We look for the share of Pd replaced by Au that brings the linear thermal expansion coefficient at 300 K of Pd (fcc) to 13.8 ×10⁻⁶/K, allowing a deviation of 0.4 ×10⁻⁶/K. The runs are PBEsol calculations carried out in VASP. Here the available settings are 0, 25, 50, 75 and 100 %, and results exist for no others.

At 0 %, the first run gives a value of 10.3 ×10⁻⁶/K. We started at one end of the available settings, and the value there is too low. Only the settings on the opposite side can help, so the next run uses 50 % and yields 11.3 ×10⁻⁶/K.

The value moved the right way but not far enough. A run further on, at 75 %, gives 12.7 ×10⁻⁶/K. A straight line through the last two runs reaches the target at about 95 %. The nearest available setting is 100 %, which gives 14.5 ×10⁻⁶/K. No available setting meets the tolerance. The settings 75 % and 100 % are neighbours and their results bracket 13.8 ×10⁻⁶/K, but both miss it by too much. The best we can offer is 100 %, which gives 14.5 ×10⁻⁶/K, while linear interpolation between the two places the target at roughly 90 %.